This entry searches 14 films with (100) faces for a surface energy of 0.864 J/m², allowing a deviation of 0.100 J/m². Each candidate is calculated separately with PBEsol in VASP 6.6.1. Listed below is the mean nearest-neighbour distance of each candidate, as found in earlier calculations.

```
candidate       crystal structure    film  mean nearest-neighbour distance (Å)
In5BiSb4(100)                Imm2   7.0 Å                               2.8328
Ag2PdSn(100)               Pmn2_1   9.4 Å                               2.7931
AlSb(100)                   I-4m2   5.4 Å                               2.8777
TiCoSi(100)                  Pnma   6.1 Å                               2.2837
BaPd2As2(100)              I4/mmm   6.7 Å                               2.6415
AlGa4Sb5(100)                Imm2   4.3 Å                               2.6075
Ni2Ir3(100)                  C2/m  11.3 Å                               2.5352
SnPb(100)                    Pmma  11.9 Å                               2.8909
CdPb3Te4(100)                C2/m  21.9 Å                               3.0466
Al3In2As5(100)               Imm2   4.1 Å                               2.4465
CeRh2P2(100)               P4/nmm   6.2 Å                               2.4435
NbFeO4(100)                  Cmmm  13.0 Å                               1.9052
TaAlO4(100)                  C2/m  17.4 Å                               1.8645
BaCdAsF(100)               P4/nmm   6.6 Å                               2.5883
```

Within films with (100) faces, earlier calculations show that a lower surface energy mostly accompanies a larger mean nearest-neighbour distance. Candidates are chosen with this in mind.

The first calculation concerns NbFeO4(100), and the result is 0.988 J/m². Being too high, this result points to a crystal with a larger mean nearest-neighbour distance. The choice falls on TiCoSi(100) (2.2837 Å), which yields 2.877 J/m². The outcome for TiCoSi(100) departs from what the mean nearest-neighbour distance would suggest, moving away from the target. With this in mind, the search is continued. A larger mean nearest-neighbour distance is called for, as the last value was too high. For CdPb3Te4(100), with a mean nearest-neighbour distance of 3.0466 Å, the calculation gives 0.430 J/m². The last two results, joined by a straight line, suggest a mean nearest-neighbour distance of about 2.9113 Å. Among the candidates not yet calculated, SnPb(100) (2.8909 Å) is closest. It gives 0.518 J/m². As the result falls short of the target, the next candidate should have a smaller mean nearest-neighbour distance. Ag2PdSn(100), with 2.7931 Å, gives 0.924 J/m². Its value lies within the tolerance, and this crystal is accordingly the one that was sought. The search required five runs.